Among 8 crystals of space group R3m, we look for one with an entropy at 298 K of 24 J/(K·mol of atoms), to within 1 J/(K·mol of atoms). Each candidate is calculated in turn with PBEsol, using VASP 6.6.1.

Earlier calculations give the volume per atom of each candidate, as listed below.

| candidate | volume per atom (Å³) |
|---|---|
| MgHgSe2 | 27.5 |
| Al3InP4 | 21.6 |
| Al3InAs4 | 24.2 |
| Ga4SbAs2P | 23.4 |
| Al3InSb4 | 30.6 |
| CdPbTeSe | 27.6 |
| In4SbAs2P | 29.1 |
| Al2AsP | 21.7 |

For crystals of space group R3m, earlier results suggest that where the volume per atom is larger, the entropy at 298 K is mostly higher as well. That points us toward the next candidate.

The first candidate is Al3InAs4, and its entropy at 298 K comes out as 30 J/(K·mol of atoms). Too high. The next candidate, Al3InP4, has a smaller volume per atom of 21.6 Å³ and gives 24 J/(K·mol of atoms). This is the crystal we were looking for, and the search ends here.